Finding a crystal with a given band gap among crystals that contain sulfur

The search covers 11 crystals that contain sulfur. Sought: a band gap of 0.488 eV within 0.090 eV, calculated with PBEsol+D3(BJ) in Quantum ESPRESSO 7.5, one candidate per run. All structures had been relaxed with PBE prior to the calculations.

Listed below, the mean atomic mass of every candidate, known beforehand.

| candidate | structure | mean atomic mass (u) |
|---|---|---|
| ZnS | wurtzite | 48.7 |
| ZnCdSeS | R3m | 72.2 |
| Cu4SeS3 | P3m1 | 53.7 |
| CuSeS | Pca2_1 | 58.2 |
| Al2CdS4 | spinel | 42.1 |
| HgS | P6_3mc | 116.3 |
| Cd2SeS | R3m | 84.0 |
| ZnCd2S3 | Imm2 | 64.4 |
| Sr2SeS | P4/mmm | 71.6 |
| LiGaSeS | P3m1 | 46.9 |
| ZnS | P6_3mc | 48.7 |

The choice of candidate relies on earlier results for crystals that contain sulfur, in which a higher mean atomic mass mostly came with a smaller band gap.

First run on ZnCd2S3: 1.072 eV.

A higher mean atomic mass should lower the result. Candidate ZnCdSeS (72.2 u) gives 0.433 eV.

This crystal meets the target within tolerance, found after two runs. End of search.